The aim is to find the share of Ni replaced by Fe at which the lattice parameter a of NiSi (Pnma) reaches 5.209 Å, within 0.002 Å. Calculations with MACE-MPA-0 in MACE are used to answer this. Because the runs were restricted to 0, 6.25, 12.5 and 25 %, intermediate settings are not considered here.

For the first run, at 0 %, the value obtained is 5.200 Å. Because the opening run at the extreme end of the range already produced a value below the target, the search could move in one direction only. At 12.5 % the result was 5.213 Å. A straight line through the last two runs reaches the target at about 8.7 %. The nearest available setting is 6.25 %, which gives 5.209 Å. That value is acceptable, and the search is complete.

All calculations made in the course of the search appear in the following table, in chronological order.

| share replaced (%) | a (Å) |
|---|---|
| 0 | 5.200 |
| 12.5 | 5.213 |
| 6.25 | 5.209 |